# Adjustment of biaxial strain in the (10-10) plane to reach a set mean nearest-neighbour distance for Co3RuSi4 (R3)

Calculations with PBEsol in VASP were used to find at which biaxial strain in the (10-10) plane the mean nearest-neighbour distance of Co3RuSi4 (R3) came to 2.3143 Å, within 0.0005 Å. The runs were restricted to the following settings: 0, +1.5, +3 and +4.5 %.

The search began at 0 %, where the calculation gave 2.3071 Å. The result up to this point was too low. Because stretching a crystal usually moves its atoms apart, the setting was changed to +3 %. This gave 2.3156 Å. With the target between the values found at 0 % and +3 %, a run at +1.5 %, within that range, followed and gave 2.3133 Å. +1.5 % and +3 % were neighbouring settings, and the target of 2.3143 Å lay between their results, but neither result was within the tolerance. The closer one came from +1.5 %, with 2.3133 Å. A straight line between the two results reached 2.3143 Å at about +2.2 %.